Among 10 crystals of space group P4/mmm that contain platinum, which one has a maximum zone-centre phonon frequency without LO shift of 311 cm⁻¹ to within 9 cm⁻¹? We calculate the maximum zone-centre phonon frequency without LO shift with r2SCAN in the unnamed plane-wave code, taking one candidate at a time. The table below lists the volume per atom of each candidate, as known from earlier calculations.

| candidate | volume per atom (Å³) |
|---|---|
| TiAlPt2 | 14.8 |
| FePt | 13.9 |
| CoPt | 13.4 |
| Y2ZnPt | 21.9 |
| Ti2AlPt | 15.8 |
| PdPt | 15.0 |
| Mn6NiPtN2 | 10.2 |
| NiPt | 13.1 |
| Al5Co4Pt | 11.9 |
| Mn4Co3Pt | 12.4 |

We know from earlier results that, within crystals of space group P4/mmm that contain platinum, a larger volume per atom usually comes with a lower maximum zone-centre phonon frequency without LO shift, and we let this guide the choice.

Starting with CoPt, we obtain a maximum zone-centre phonon frequency without LO shift of 207 cm⁻¹. We are below the target, so a crystal with a smaller volume per atom comes next. For Al5Co4Pt, with 11.9 Å³, the value is 423 cm⁻¹. The linear estimate from the last two results is a volume per atom of about 12.7 Å³. Among the remaining crystals, Mn4Co3Pt, with 12.4 Å³, is nearest, and its value is 313 cm⁻¹. The result agrees with the target within the tolerance, so the search ends with this crystal.